The aim is to find, among 10 crystals that contain antimony, one with a density of 5.340 g/cm³, within 0.050 g/cm³. Candidates are calculated one by one with rSCAN in VASP.

Known values of mean atomic mass for the candidates:

```
candidate,structure,mean atomic mass (u)
Ga3SbAs2,P3m1,80.1
Al4SbAsN2,P-42m,41.6
TiRuSb,half-Heusler,90.2
Ga2SbAs3,P3m1,81.0
AlSb,wurtzite,74.4
GeSb2S4,I-4m2,63.5
Ga5Sb4As,I-4m2,91.1
Ba2SbCl,R-3m,108.0
Al2SbAs,P-4m2,62.7
BaCaMg4Sb4,P2/m,76.2
```

Trend from earlier results, limited to crystals that contain antimony: higher mean atomic mass, mostly higher density. Candidates are picked accordingly.

For BaCaMg4Sb4, the first candidate, the density comes out as 4.128 g/cm³. To bring the value up, Ga5Sb4As is taken next, with a higher mean atomic mass of 91.1 u. It gives 5.464 g/cm³. From the last two points, a linear estimate points to a mean atomic mass of roughly 89.7 u. TiRuSb, with 90.2 u, is the nearest candidate left. Its result is 7.840 g/cm³. TiRuSb does not follow the rule of thumb: its result moved away from the target. Other factors besides mean atomic mass play a part. To bring the value down, Ga3SbAs2 is taken next, with a lower mean atomic mass of 80.1 u. It gives 5.359 g/cm³. The target value 5.340 g/cm³ is met by this crystal, and the search stops.